We ask at which biaxial strain in the (0001) plane the band gap of ZrIN (R-3m) reaches 0.640 eV, within 0.007 eV, and answer this with PBE+D3(BJ) calculations in VASP 6.6.1. Runs are available at -1.5, -1, -0.5 and 0 % and at no other settings.

The first run, at 0 %, gives 0.696 eV. Because the first run was already at a limit of the range and came out too high, the remaining choices all fall on one side. -0.5 % was next in line and produced 0.661 eV.

From a straight line through the last pair of results, the target should be reached near -0.80 %. The nearest setting available to us is -1 %, and it yields 0.625 eV. Between -1 % and -0.5 %, two neighbouring settings, the result passes through 0.640 eV, yet neither run is within the tolerance. We therefore report -1 % as the closest, at 0.625 eV, and note that linear interpolation gives about -0.79 %.